### Control of the Poisson's ratio of ScRu (CsCl type) through the share of Sc replaced by Ti

The question here is at which share of Sc replaced by Ti the Poisson's ratio of ScRu (CsCl type) reaches 0.2984, within 0.0020. I answered it with PBEsol calculations in VASP. Only a fixed set of settings could be run, namely 0, 25, 50, 75 and 100 %.

At 25 %, the first calculation yielded 0.3103.
The result lay above the target, and with only one run the direction was unclear. A run at 0 % gave 0.3350.
Moving in that direction increased the distance from the target, so the next setting was 50 %, on the other side. It gave 0.2993.
This meets the target: at 50 %, the value is 0.2993. The search took three runs.